Search among crystals with the spinel structure for a given mean nearest-neighbour distance

Task: among 11 crystals with the spinel structure, find one with a mean nearest-neighbour distance of 2.5482 Å ± 0.0300 Å. Candidates are calculated one by one with PET-OMat-S+D3(BJ) in UPET. Known mean atomic masses of the candidates:

```
candidate	mean atomic mass (u)
ZnAl2Se4	62.2
Mg2GeO4	26.5
CaRh2O4	44.3
ZnAl2O4	26.2
HfGe2N4	54.3
Mg2SiO4	20.1
Y2MgS4	47.2
ZnAl2S4	35.4
ZnRh2O4	47.9
Lu2MnS4	76.2
Lu2CdS4	84.4
```

In earlier results for crystals with the spinel structure, the mean nearest-neighbour distance is mostly larger where the mean atomic mass is higher. This was taken as a guide for the search among crystals with the spinel structure.

Starting with HfGe2N4, a mean nearest-neighbour distance of 2.0404 Å is obtained.

The value falls short of the target. A higher mean atomic mass is chosen, that of Lu2CdS4 (84.4 u), giving 2.5721 Å.

The crystal sought is therefore this one. No further candidates were examined.